## Target maximum zone-centre phonon frequency without LO shift in crystals of space group I4/mmm: candidate search

Which of 10 crystals of space group I4/mmm has a maximum zone-centre phonon frequency without LO shift of 415 cm⁻¹, within 20 cm⁻¹? The maximum zone-centre phonon frequency without LO shift is calculated with PBEsol in the unnamed code for one candidate at a time.

Previously calculated mean nearest-neighbour distances of the candidates are as follows.

\begin{tabular}{lr}
\hline
candidate & mean nearest-neighbour distance (Å) \\
\hline
Zn2AlCu5 & 2.5490 \\
Sc2AlC2 & 2.0728 \\
Ta8Pt & 2.8138 \\
Ta3Pd2 & 2.7305 \\
Li2YB2C & 1.9270 \\
TaPd2 & 2.7248 \\
ThCu2Si2 & 2.5316 \\
Cu2Ir & 2.5547 \\
ZrRu2Si2 & 2.4840 \\
HfMo3N4 & 2.1500 \\
\hline
\end{tabular}

The choice relies on earlier results for crystals of space group I4/mmm: where the mean nearest-neighbour distance is larger, the maximum zone-centre phonon frequency without LO shift is mostly lower.

1. First candidate: Li2YB2C. Its maximum zone-centre phonon frequency without LO shift is 1404 cm⁻¹.
2. Too high. Next is TaPd2, with the larger mean nearest-neighbour distance of 2.7248 Å, giving 218 cm⁻¹.
3. The last two results, joined by a straight line, place the target near a mean nearest-neighbour distance of 2.5923 Å. Cu2Ir, with 2.5547 Å, is closest of those left. Result: 244 cm⁻¹.
4. The value is too low. ThCu2Si2, with a smaller mean nearest-neighbour distance of 2.5316 Å, comes next and gives 417 cm⁻¹.

This crystal is the one sought. Search complete.